Matching a desired maximum zone-centre phonon frequency without LO shift within crystals that contain arsenic

A crystal with a maximum zone-centre phonon frequency without LO shift of 675.15 cm⁻¹, within 20.00 cm⁻¹, is sought among 11 crystals that contain arsenic. One candidate at a time is calculated with PBE+D4 in CP2K.

Earlier calculations provide the mean nearest-neighbour distance for every candidate. The following table collects these values.

| candidate | mean nearest-neighbour distance (Å) |
|---|---|
| AlGa2As2N (Imm2) | 2.22 |
| GaIn2As2N (I-4m2) | 2.36 |
| B2SbAs (P-4m2) | 2.14 |
| AlGa2As2P (I-4m2) | 2.41 |
| AlBBiAs (P3m1) | 2.26 |
| InAs (zinc blende) | 2.66 |
| Al3BSb2As2 (Amm2) | 2.37 |
| In2SbAs (P-4m2) | 2.72 |
| Li2CuAs (Heusler) | 2.57 |
| Al3SbAsP (Cm) | 2.43 |
| As2Te2Se (R3m) | 2.78 |

Among crystals that contain arsenic, a larger mean nearest-neighbour distance mostly goes with a lower maximum zone-centre phonon frequency without LO shift. This is known from earlier results. We use it to choose the next candidate.

1. The search starts with InAs, which gives 209.54 cm⁻¹.
2. The value lies below the target. The next choice is B2SbAs, with a smaller mean nearest-neighbour distance of 2.14 Å. It gives 676.04 cm⁻¹.

The result agrees with the target of 675.15 cm⁻¹ within the tolerance. This crystal is the one looked for.